Which share of Se replaced by Te gives HfSeS (C2/m) the wanted band gap

For HfSeS (C2/m), we vary the share of Se replaced by Te and calculate the band gap with r2SCAN+D3(BJ) in VASP 6.6.1 until it meets 0.587 eV, within 0.040 eV. The available runs cover 0, 25, 50 and 75 % and no other settings.

The first run, at 0 %, gives 1.057 eV. The first run uses a setting at the end of the available range and gives a value that is too high. Only settings on one side remain, so the next run uses 50 %, which gives 0.610 eV. This value falls within the tolerance, and the search concludes.